Finding a given elastic constant C44 among crystals that contain aluminium

This entry searches 14 crystals that contain aluminium for one whose elastic constant C44 is 53.0 GPa to within 4.0 GPa. Candidates are calculated one after another with MACE-MPA-0+D3(BJ), using MACE 0.3.16. The following table gives, for each candidate, the formation energy obtained in earlier calculations.

| candidate | structure | formation energy (eV/atom) |
|---|---|---|
| AlInTe2 | P-6m2 | -0.275 |
| Al5InP6 | P3m1 | -0.489 |
| YAlS3 | R32 | -1.596 |
| LuAl3O6 | R3 | -3.357 |
| Al2PN | P3m1 | -0.812 |
| Al4SbAsP2 | P-42m | -0.373 |
| ScAlO3 | R3c | -3.485 |
| Al4AsP3O16 | I-4 | -2.653 |
| Al2PN | P-6m2 | -0.105 |
| InAlSb2 | P-4m2 | -0.060 |
| ZnAl2SnO6 | P-3m1 | -2.326 |
| AlInO3 | R-3c | -2.452 |
| YAlN2 | P-4m2 | -1.323 |
| Al4GaInN6 | P3m1 | -1.097 |

For crystals that contain aluminium, earlier calculations indicate that where the formation energy is higher, the elastic constant C44 is mostly lower. This trend steers the search.

1. Starting with Al2PN (P-6m2), the calculation gives 21.4 GPa.
2. That is too low, so a crystal with a lower formation energy is chosen next: YAlN2, whose formation energy is -1.323 eV/atom. It gives 21.8 GPa.
3. As the result is too low, the search moves to a lower formation energy and takes AlInO3 (-2.452 eV/atom), which comes out at 86.6 GPa.
4. Following a straight line through the last two results, the target should lie at a formation energy of about -1.867 eV/atom. The nearest candidate still available is YAlS3, with -1.596 eV/atom, and it gives 37.7 GPa.
5. The value is too low, which points to a lower formation energy. The next choice, ZnAl2SnO6 at -2.326 eV/atom, yields 51.9 GPa.

This result lies within the tolerance, and the crystal is the one sought.